## Locating a crystal of specified net spin moment per atom among sheets that contain selenium

Among 9 sheets that contain selenium, one is sought whose net spin moment per atom lies within 0.04 μB of 0.98 μB. The net spin moment per atom is obtained candidate by candidate from PBEsol calculations in CP2K.

Earlier calculations give the mean nearest-neighbour distance of every candidate, as set out in the following table.

```
candidate  mean nearest-neighbour distance (Å)
Mn2P2SeS5                                2.164
VWSe4                                    2.498
ReSeS                                    2.436
VSe2                                     2.474
MnPSeS2                                  2.183
MnPSe3                                   2.321
V3Se4S2                                  2.389
VSeS                                     2.384
V2SeS3                                   2.361
```

The choice is guided by earlier results for sheets that contain selenium, in which a larger mean nearest-neighbour distance is mostly accompanied by a smaller net spin moment per atom. For MnPSe3, the first candidate, the net spin moment per atom comes out at 0.92 μB. With the result below the target, MnPSeS2 follows, having a mean nearest-neighbour distance of 2.183 Å, which is smaller. Its result is 0.99 μB. That result is within the tolerance, and this crystal is therefore the one sought.